PbF2 (Pnma): ionisation energy against thickness of a film with (001) faces

Which thickness of a film with (001) faces brings the ionisation energy of PbF2 (Pnma) to 6.78 eV? We accept results within 0.01 eV. Each run is done with VASP 6.6.1 at the PBE level. Only the settings 3.9, 7.8, 11.7 and 15.7 Å are available for runs.

Run 1 is at 15.7 Å and gives 6.47 eV. The opening run used one end of the settings. Its value is below what we want. Only the settings on one side can help now. With 7.8 Å, the result is 6.60 eV. Not far enough yet. Continuing in the same direction, we try 3.9 Å. This gives 6.77 eV. That is within the tolerance of the target. The search ends here.